Which of 12 crystals that contain magnesium has a volume per atom of 13.6 Å³, within 0.8 Å³? The volume per atom is calculated with PBE+D3 in SIESTA, one candidate at a time.

For each candidate, the mean atomic mass is already available:

```json
[
  {"candidate": "Mg5ZnSe6", "structure": "P4/mmm", "mean atomic mass (u)": 55.1},
  {"candidate": "MgZnCd2Te4", "structure": "P222_1", "mean atomic mass (u)": 103.1},
  {"candidate": "MgZnIN", "structure": "R3m", "mean atomic mass (u)": 57.6},
  {"candidate": "Mg4CBr4", "structure": "I4/mmm", "mean atomic mass (u)": 47.6},
  {"candidate": "MgZnHgTe3", "structure": "P3m1", "mean atomic mass (u)": 112.2},
  {"candidate": "MgZnSiO4", "structure": "Imma", "mean atomic mass (u)": 26.0},
  {"candidate": "MgZnSe2", "structure": "Cm", "mean atomic mass (u)": 61.9},
  {"candidate": "MgZnPI", "structure": "P3m1", "mean atomic mass (u)": 61.9},
  {"candidate": "CaMgF4", "structure": "Cmc2_1", "mean atomic mass (u)": 23.4},
  {"candidate": "Mg3SiSn2N6", "structure": "P31m", "mean atomic mass (u)": 35.2},
  {"candidate": "Mg6TeSeS4", "structure": "R3", "mean atomic mass (u)": 40.1},
  {"candidate": "Mg3ZnSe4", "structure": "Cm", "mean atomic mass (u)": 56.8}
]
```

For crystals that contain magnesium, earlier results link a higher mean atomic mass to a larger volume per atom in most cases. The choice of the next candidate follows this trend.

Starting with Mg5ZnSe6, the result is 20.4 Å³. Too high, so the search moves to a lower mean atomic mass. The choice is Mg3SiSn2N6, with 35.2 u, which gives 13.2 Å³. The result lies within the tolerance, so this crystal is the one sought. The search took two runs.